To find the biaxial strain in the (001) plane at which MnFe2Co2 (Fmmm) has a net spin moment per atom of 2.119 μB (within 0.006 μB), I ran PBE calculations in SIESTA. The crystal structures were relaxed with PBEsol beforehand, and these calculations use those geometries. Only 0, +0.75, +1.5 and +2.25 % are available as settings for the runs.

The first run, at 0 %, gives 2.050 μB. The opening run was at the limit of the settings and gave too low a value. All other settings are therefore on the same side, and +0.75 % came next. It returned 2.079 μB. From the last two runs, a linear estimate lands at about +1.78 %. At +1.5 %, the closest setting available, the result is 2.108 μB. The direction was right, but the step was too small. Going further to +2.25 % gives 2.137 μB. The target of 2.119 μB lies between the results for the neighbouring settings +1.5 % and +2.25 %, but neither is within the tolerance. The closer one is +1.5 %, at 2.108 μB. A straight line between the two results reaches the target at about +1.78 %.